We want to find, among 11 crystals of space group I-4, one whose minimum direct gap is 4.9 eV to within 0.2 eV. Each candidate is calculated in turn with PBE in VASP. The following table gives the formation energy of the candidates, as found in earlier calculations.

```
candidate   formation energy (eV/atom)
CsP4F13                        -2.3997
Si9Sn                           0.0449
Si5PbN8                        -0.5335
Al4GaP5                        -0.5880
MgTiCu2Te4                     -0.3979
Si9Pb                           0.1154
InAgMo2O8                      -1.6282
GeSnSe4                        -0.2843
Zr2HfTiO8                      -3.3452
GaPO4                          -2.1343
Si9Ge                           0.0050
```

Earlier results help here. Among crystals of space group I-4, those whose formation energy is higher mostly have a minimum direct gap that is smaller, and this guides the choice.

For Si9Sn, the first candidate, the result is 1.2 eV.

The result is too low. Following the rule of thumb, we pick CsP4F13, which has a lower formation energy of -2.3997 eV/atom, and obtain 4.8 eV.

It matches the target of 4.9 eV, and the search stops with this crystal.